At which biaxial strain in the (0001) plane does the volume per atom of Zn2SeS (P3m1) come to 22.2 Å³, within 0.1 Å³? This question is addressed by PBE calculations performed with VASP 6.6.1. The settings considered here are limited to -1.5, 0, +1.5 and +3 %.

An initial run at 0 % yields 21.9 Å³.

The present value is too low. Because stretching a crystal usually gives it more volume, the appropriate next setting is +1.5 %, and this yields 22.4 Å³.

The search terminates without success. The settings 0 % and +1.5 %, which are neighbours in the available range, bracket 22.2 Å³ without either meeting the tolerance. Of these, +1.5 % comes closest, with 22.4 Å³, and linear interpolation suggests approximately +0.9 %.